This report follows a search among 11 crystals of space group P3m1 that contain tin. The target is a density of states near the Fermi level of 0.33 states/eV per atom within 0.02 states/eV per atom, and we calculate each candidate with r2SCAN in VASP. Each candidate comes with a known mean atomic mass, listed below.

```
candidate      mean atomic mass (u)
Si3Sn5                        84.73
CuAgAuSn                     121.77
Ta4GeSnC4                     96.32
Ge3Sn2C                       77.89
Si7Sn                         39.41
NiAuSnBi                     145.84
AgAu2Sn2                     147.85
NbGeSnC                       74.06
SiGe5Sn2                      78.58
Au3PdSn                      163.21
InCu2Pd2SnBi2                123.93
```

For crystals of space group P3m1 that contain tin, earlier results show that the density of states near the Fermi level mostly rises with the mean atomic mass, with a higher mean atomic mass giving a higher density of states near the Fermi level. This steers the search. Our first calculation, for Ta4GeSnC4, yields a density of states near the Fermi level of 0.26 states/eV per atom. The last value lies below the target, so the next candidate needs a higher mean atomic mass. We choose InCu2Pd2SnBi2 (123.93 u), which gives 0.34 states/eV per atom. With this result the crystal matches 0.33 states/eV per atom, and the search stops after two runs.